## Which biaxial strain in the (001) plane brings SrPd2As2 (I4/mmm) to the wanted density?

We look for the biaxial strain in the (001) plane at which the density of SrPd2As2 (I4/mmm) reaches 7.45 g/cm³, within 0.01 g/cm³, and answer this with PBEsol calculations in GPAW. We restrict the search to 0, +1, +2 and +3 %, since the setup allows runs at these settings only.

At 0 %, the first calculation yields 7.68 g/cm³. The result so far is too high. Since stretching a crystal usually lowers its density, the search moves to +2 %, which gives 7.53 g/cm³. The last two runs define a straight line that meets the target at roughly +3.1 %. We take +3 %, the nearest available setting, and obtain 7.46 g/cm³. The result matches 7.45 g/cm³ within the tolerance, and the search stops after three runs.